### A search among crystals of three elements for a given band gap

The band gap of 11 crystals of three elements is not yet known. One with 1.00 eV, within 0.08 eV, is wanted. They are calculated one at a time with PBE+D3 in SIESTA. All calculations start from structures relaxed with PBEsol. For all candidates the mean atomic mass is known in advance.

| candidate | structure | mean atomic mass (u) |
|---|---|---|
| GaIn3P4 | P-43m | 67.26 |
| ZnHgO2 | P3m1 | 74.49 |
| MgGeN2 | P3m1 | 31.24 |
| GaIn5N6 | P3m1 | 60.66 |
| Ga8AsP7 | Cm | 53.10 |
| MgZn5O6 | P3m1 | 37.27 |
| MgSiN2 | Pna2_1 | 20.10 |
| ZnSnSb2 | I-42d | 106.90 |
| GaIn5Sb6 | Pm | 114.53 |
| Zn5SeS4 | R3m | 53.41 |
| Ba2CaAs2 | Cmc2_1 | 92.92 |

Earlier results on crystals of three elements give a trend. Where the mean atomic mass is higher, the band gap is mostly smaller. The choice of candidate follows it.

First comes MgSiN2, with a band gap of 4.21 eV. The result lies above the target. Next is Ba2CaAs2, with a higher mean atomic mass of 92.92 u. It gives 1.03 eV. This is the crystal that was sought. The search ends.